### A target longitudinal speed of sound among crystals of space group Cm

The task is to pick from 11 crystals of space group Cm the one whose longitudinal speed of sound is 4.188 km/s, to within 0.100 km/s. Each candidate in turn is calculated with SevenNet-l3i5, using SevenNet 0.13.0. From earlier calculations, the candidates have these volumes per atom:

| candidate | volume per atom (Å³) |
|---|---|
| Zn4TeSeS2 | 23.409 |
| Zn4CdCuO6 | 13.043 |
| Mg4ZnCd2O7 | 10.989 |
| LaScTaNbO8 | 14.009 |
| ScAlGaInO6 | 12.177 |
| ScAlGa2O6 | 11.284 |
| Ga2In4As5P | 27.080 |
| Mg4TeSeS2 | 26.583 |
| Cd3HgTe2S2 | 31.183 |
| NaLiY2Te4 | 30.701 |
| Na6ZnAlSn | 28.364 |

Among crystals of space group Cm, those with a larger volume per atom mostly have a lower longitudinal speed of sound, according to earlier results. The search follows this. The first candidate is Zn4CdCuO6. Its longitudinal speed of sound comes out as 5.162 km/s. The result exceeds the target, so a larger volume per atom is needed. LaScTaNbO8 has 14.009 Å³ and gives 4.871 km/s. Since the value is too high, the next candidate has a larger volume per atom. That is Zn4TeSeS2, with 23.409 Å³. Its result is 4.220 km/s. This is the crystal we looked for.